This entry identifies which of 11 films that contain indium has an electron affinity of 1.9 eV, within 0.1 eV. It calculates the electron affinity for one candidate at a time with RPBE+D3 in GPAW. A separate method, PBEsol, supplies the relaxed crystal structures used here.

Earlier calculations give the band gap of each candidate, as the following table lists.

| candidate | crystal structure | film | band gap (eV) |
|---|---|---|---|
| GaInAsN(11-20) | P3m1 | 7.5 Å | 0.7 |
| In2SbP(110) | – | 8 Å, Sb at the surface | 0.6 |
| In3Tl2I5(001) | – | 12 Å, Tl at the surface | 1.6 |
| Al2In2PN3(010) | Cm | 8.8 Å | 1.0 |
| InAs(110) | zinc blende | 6.5 Å | 0.4 |
| In3Au2I5(001) | – | 12 Å, Au at the surface | 1.2 |
| InI(001) | – | 12 Å, In at the surface | 1.5 |
| K2In3I5(001) | – | 12 Å, K at the surface | 2.1 |
| GaInSbN(11-20) | P3m1 | 3.9 Å | 1.6 |
| GaIn2Sb3(11-20) | P3m1 | 6.8 Å | 0.2 |
| InP(110) | – | 8 Å, P at the surface | 1.4 |

In earlier results for films that contain indium, the electron affinity is mostly smaller when the band gap is larger. The candidates are chosen with this in mind. The first candidate is GaInAsN(11-20). Its electron affinity is 4.3 eV. The value is too high, so K2In3I5(001), with a larger band gap of 2.1 eV, comes next and gives 1.9 eV. The crystal therefore fits the target, which ends the search.